Using Quantum ESPRESSO with PBEsol, we change the pressure for CoGe (P2_13) until its volume per atom lies within 0.020 Å³ of 11.450 Å³. You can run the calculation at 0, 2, 4, 6 and 8 GPa, but at no other setting.

The first run, at 0 GPa, gives 11.901 Å³. So far the result is too high, and pressure lowers the volume per atom. The search therefore moves to 2 GPa and obtains 11.778 Å³. A linear estimate based on the last two runs gives about 7.3 GPa. The closest setting available is 8 GPa, with 11.448 Å³. The result is close enough to 11.450 Å³, and the search ends here.